Among 9 films with (110) faces, a crystal with an electron affinity of 3.16 eV ± 0.10 eV is sought. Candidates are calculated one by one with LDA in GPAW.

Earlier calculations give the following values of the band gap for the candidates.

| candidate | crystal structure | film | band gap (eV) |
|---|---|---|---|
| BaS(110) | rock salt | 13.3 Å | 1.6 |
| Si2N2O(110) | Cmc2_1 | 18.7 Å | 3.8 |
| Pb2SeS(110) | P4/mmm | 8.9 Å | 0.5 |
| B5As2P3(110) | – | 8 Å, As at the surface | 0.3 |
| SiC(110) | zinc blende | 6.1 Å, H-capped | 2.4 |
| CsCl(110) | CsCl type | 8.4 Å | 4.4 |
| Si(110) | diamond | 3.8 Å, H-capped | 2.0 |
| CdO(110) | zinc blende | 7.1 Å | 0.5 |
| RbBr(110) | CsCl type | 16.8 Å | 3.7 |

Among films with (110) faces, a larger band gap mostly goes with a smaller electron affinity, according to earlier results. The choice of the next candidate follows this trend.

First, SiC(110) is calculated, giving 2.96 eV.

The result is too low. Si(110), with a smaller band gap of 2.0 eV, follows and gives 3.17 eV.

This crystal satisfies the tolerance for the target value 3.16 eV, which ends the search after two runs.